The aim is to find, among 10 crystals of two elements, one with a band gap of 2.85 eV within 0.10 eV. Candidates are calculated one by one using LDA+SOC in the unnamed code. The candidates, with their known values of mean atomic mass, are as follows.

| candidate | structure | mean atomic mass (u) |
|---|---|---|
| TeO2 | P2_12_12_1 | 53.20 |
| Rb2S | antifluorite | 67.67 |
| MgTe | wurtzite | 75.95 |
| Li2Te | antifluorite | 47.16 |
| HgF2 | fluorite | 79.53 |
| Li2Se | antifluorite | 30.95 |
| Ga2O3 | corundum | 37.49 |
| CoSb3 | skutterudite | 106.05 |
| LiI | rock salt | 66.92 |
| InAs | zinc blende | 94.87 |

Earlier results for crystals of two elements show that those with a higher mean atomic mass mostly have a smaller band gap, and this guides the choice of the next candidate.

The search starts with CoSb3. Its band gap comes out at 0.11 eV.

As the value falls short of the target, a crystal with a lower mean atomic mass is chosen next. This is TeO2, at 53.20 u, and the result is 2.76 eV.

That matches the target within the tolerance, and the search stops.